Using optB86b-vdW in VASP, we calculate the ionisation energy of 9 films that contain phosphorus one at a time until one lies within 0.02 eV of 5.23 eV. All structures had been relaxed beforehand with r2SCAN.

Known values of the band gap from earlier calculations are given for all candidates in the table below.

```
candidate,crystal structure,film,band gap (eV)
HgP4(010),P2_1/c,15.6 Å,0.5
Al2BAsP2(100),I-4m2,3.6 Å,1.7
BaZn2P2(100),I4/mmm,7.9 Å,0.4
AlGaPN(11-20),P3m1,8.7 Å,0.7
Na3PN2O6(010),Imm2,15.7 Å,2.4
InB3Sb2P2(11-20),R3m,9.3 Å,0.4
AlInP2(100),P-4m2,6.0 Å,0.5
In3SbAsP(010),Cm,8.9 Å,0.9
InBP2(11-20),P3m1,7.2 Å,0.7
```

The search is guided by earlier results for films that contain phosphorus: where the band gap is larger, the ionisation energy is mostly higher too.

1. First we calculate AlGaPN(11-20): the ionisation energy is 5.12 eV.
2. The result falls short of the target. We pick a crystal with a larger band gap, In3SbAsP(010) at 0.9 eV, and obtain 4.99 eV.
3. In3SbAsP(010) went the wrong way relative to the target. The band gap does not tell the whole story, so the search continues. Since the value is below the target, the next choice is Al2BAsP2(100), whose band gap is larger at 1.7 eV. The result is 5.23 eV.

The result matches the target of 5.23 eV, so this is the crystal sought. The search ends after three runs.